**Pressure required for a given lattice parameter a of HfC (zinc blende)**

This search looks for the pressure that gives HfC (zinc blende) a lattice parameter a of 4.90 Å, allowing 0.01 Å. All runs are done in CP2K with rev-vdW-DF2. The settings at which a run can be performed are 0, 4, 8 and 12 GPa, and no intermediate values are available.

Run 1 is made at 0 GPa. Result: 5.02 Å.

With the result too high, the search turns to the side indicated by physics: pressure usually shortens the lattice parameters. Accordingly, 8 GPa is run next and returns 4.94 Å.

A straight line through the two latest results gives about 12.0 GPa. The nearest setting that can be used is 12 GPa. It gives 4.91 Å.

This is within the tolerance of the target, and the search stops after three runs.

Below, the complete sequence of runs is given as a table, from first to last.

| pressure (GPa) | a (Å) |
|---|---|
| 0 | 5.02 |
| 8 | 4.94 |
| 12 | 4.91 |